# Dependence of the minimum direct gap of Sn2SeS3 (Imm2) on biaxial strain in the (001) plane

To locate the biaxial strain in the (001) plane that brings the minimum direct gap of Sn2SeS3 (Imm2) to 0.662 eV (tolerance 0.001 eV), we carried out a series of PBEsol calculations with GPAW 26.7.0. Calculations are available only at the following settings: -0.75, 0, +0.75 and +1.5 %.

At +1.5 %, the calculation gives 0.664 eV.

A value above the target at the limiting setting restricted the search to the settings on the opposite side. Accordingly, +0.75 % was chosen for the second run, and it gave 0.662 eV.

This agrees with the target of 0.662 eV within the tolerance, and the search ends after two runs.